The aim is the biaxial strain in its plane that brings the minimum direct gap of Ga3TeSeS (single layer) to 1.29 eV within 0.02 eV. The calculations use PBEsol in VASP 6.6.1. Structural relaxation had been carried out with r2SCAN before the present calculations. Calculations are available only at 0, +0.75, +1.5 and +3 %.

The first run, at 0 %, gives 1.70 eV. The first run sat at the edge of the available settings and exceeded the target. The search therefore moved inward to +1.5 %, where the result was 1.55 eV. The last step moved in the right direction but not far enough, so the next run is at +3 %, further on. It gives 1.29 eV. This value falls within the tolerance, and no further runs are needed.